The goal is a formation energy of -0.287 eV/atom, within 0.050 eV/atom, and the candidates are 11 crystals of space group P3m1. Calculations with LDA in SIESTA are done for one candidate at a time. The table below lists the mean atomic mass of each candidate, which is already known.

| candidate | mean atomic mass (u) |
|---|---|
| W4Se5S3 | 102 |
| ZnCdTe2 | 108 |
| HfTiSO | 69 |
| Tl3CoAu | 174 |
| GaInAsP | 73 |
| CuAg2Sn | 99 |
| Al3AsN2 | 31 |
| WSeS | 98 |
| Cd2TeSe | 108 |
| MgMnTe2 | 84 |
| Ga3Sb2P | 81 |

Since earlier results for crystals of space group P3m1 mostly pair a higher mean atomic mass with a higher formation energy, the mean atomic mass of each candidate serves as a guide to its formation energy.

Starting with Tl3CoAu, the calculated formation energy is 0.306 eV/atom. Since the value is too high, the next choice is ZnCdTe2, with a lower mean atomic mass of 108 u. The result is -0.244 eV/atom. This is the crystal the search was looking for.